# Which of the crystals that contain nitrogen has the refractive index at 589 nm with excitons we need

The question for this entry: which of 10 crystals that contain nitrogen has a refractive index at 589 nm with excitons of 2.27, within 0.02? We calculate the refractive index at 589 nm with excitons with HSE06+BSE in VASP, one candidate at a time. The crystal structures were relaxed beforehand with r2SCAN, not with the method used for these values. The candidates and their known mean atomic mass are listed in the table below.

```
candidate   structure  mean atomic mass (u)
Ba2SiGeN4         I-4                  53.9
CaCN2        P6_3/mmc                  20.0
SiGeN2O          P2_1                  28.9
NaPN2           I-42d                  20.5
P3N5             Imm2                  20.4
ScAl2Ga3N6      P-4m2                  32.7
GaAl3N4         P-43m                  25.8
CuCSN             R3m                  30.4
AlN         rock salt                  20.5
Ge3N4           I-43d                  39.1
```

Earlier results for crystals that contain nitrogen show that those with a higher mean atomic mass mostly have a higher refractive index at 589 nm with excitons. We use this to guide the choice among the candidates.

The first candidate is CaCN2. Its refractive index at 589 nm with excitons comes out as 1.94.

The result is below the target. We move to a higher mean atomic mass and pick Ge3N4 (39.1 u), which gives 2.31.

Above target, so we go to ScAl2Ga3N6, whose mean atomic mass is lower at 32.7 u. Result: 2.40.

This goes against our rule of thumb: ScAl2Ga3N6 took us away from the target. So the mean atomic mass is only a rough guide, and the search goes on. To bring the value down we choose a lower mean atomic mass: GaAl3N4 has 25.8 u and gives 2.26.

That meets the target of 2.27 within the tolerance, and the search stops here.